Calculations with UPET at the PET-OMat-S level are applied to 13 crystals of three elements, one at a time, to find a crystal whose maximum zone-centre phonon frequency without LO shift is 182 cm⁻¹ within 10 cm⁻¹.

The following table records the mean atomic mass, already known for every candidate.

| candidate | structure | mean atomic mass (u) |
|---|---|---|
| Zn2HgS3 | I-4m2 | 71.3 |
| Zr2HfAl | Heusler | 97.0 |
| VGe2B | R3m | 51.8 |
| HfTiO4 | C2/m | 48.4 |
| Ti2NiSi6 | I4/mmm | 35.9 |
| CdPb2Te3 | P-3m1 | 151.6 |
| NbV2Ga | Ama2 | 66.1 |
| LuMnRh2 | Heusler | 108.9 |
| FeCo2Pt4 | R-3m | 136.3 |
| FeCoPd2 | Pmmm | 81.9 |
| Mg2SnS3 | P-3m1 | 43.9 |
| AlNiCu | P3m1 | 49.7 |
| HfNb3Si4 | Pm | 71.2 |

Since earlier results for crystals of three elements show that those with a higher mean atomic mass mostly have a lower maximum zone-centre phonon frequency without LO shift, the mean atomic mass of each candidate offered a guide to where its maximum zone-centre phonon frequency without LO shift would lie.

The first candidate is Zn2HgS3, whose maximum zone-centre phonon frequency without LO shift comes out as 296 cm⁻¹. Because the last value is too high, Zr2HfAl is chosen next for its higher mean atomic mass of 97.0 u, yielding 238 cm⁻¹. Joining the last two results by a straight line suggests a mean atomic mass near 121.8 u. The nearest remaining candidate is LuMnRh2, with 108.9 u, for which the result is 179 cm⁻¹. As this result meets the target within the tolerance, this crystal is the one being looked for, and the search was complete after three runs.